Task: find the share of As replaced by P at which the mean nearest-neighbour distance of In2BAs3 (Imm2) reaches 2.1789 Å, within 0.0030 Å. Calculations use PBEsol in the unnamed code. Runs are possible at 0, 16.7, 50, 83.3 and 100 % only.

We begin at 16.7 % and get 2.2337 Å. That is too high. One run does not show which way to go, so a second run is made at 0 %. It gives 2.2720 Å. The last two points, joined by a straight line, hit the target near 41 %. Next run: 50 %. Result: 2.1958 Å. Moving the right way, but not yet there. Next run: 83.3 %. It gives 2.1801 Å. The result is close enough to 2.1789 Å. The search ends here, after four runs.